# Search over thickness of a film with (11-20) faces for the ionisation energy of Be2CdHgS4 (P3m1)

Search over thickness of a film with (11-20) faces for Be2CdHgS4 (P3m1). Target ionisation energy: 6.00 eV ± 0.02 eV. Method PBEsol, program unnamed. Runs are possible only at 3.7, 5.6, 7.5 and 9.3 Å.

The starting run, at 9.3 Å, yields 5.64 eV. Too low on the first run, which already used an extreme setting. The search can only continue on the opposite side. 7.5 Å gives 5.86 eV. The step went the right way but too little. At 5.6 Å the result is 6.01 eV. That meets the target of 6.00 eV within tolerance. Search closed after three runs.